Using UPET with PET-MAD-S 1.6+D3(BJ), the shear modulus was computed candidate by candidate to find which of 10 crystals of four elements comes to 24 GPa within 5 GPa.

Earlier calculations provide the volume per atom of each candidate, as given in the table below.

| candidate | structure | volume per atom (Å³) |
|---|---|---|
| YSc2InN4 | R-3m | 12.3 |
| Al2GaBN4 | I-42m | 9.2 |
| Ga4SbAsP2 | I-4 | 22.4 |
| HfSiSn2O8 | Cmmm | 10.9 |
| YGaIn2N4 | Cm | 15.0 |
| CuBiPCl | P3m1 | 25.5 |
| Al3GaAs3P | R3m | 21.9 |
| Sc3AlIn2N6 | Cm | 11.1 |
| ZnCdSb3I | Cc | 30.7 |
| LiHfAlPd | F-43m | 15.4 |

The choice of candidates was guided by earlier results for crystals of four elements, in which those with a larger volume per atom mostly show a lower shear modulus.

To begin, Al2GaBN4 is taken, giving a shear modulus of 152 GPa. Too high. A crystal with a larger volume per atom is chosen, CuBiPCl (25.5 Å³), and gives 16 GPa. From a straight line through the two most recent results, the target corresponds to a volume per atom of roughly 24.5 Å³. The nearest remaining candidate, Ga4SbAsP2 (22.4 Å³), gives 42 GPa. No crystal meeting the criterion was found. Taken together, the computed results and the search rule place the required volume per atom between 22.4 Å³ and 25.5 Å³, and none of the candidates not yet computed lies in this window. The nearest value obtained was 16 GPa, for CuBiPCl.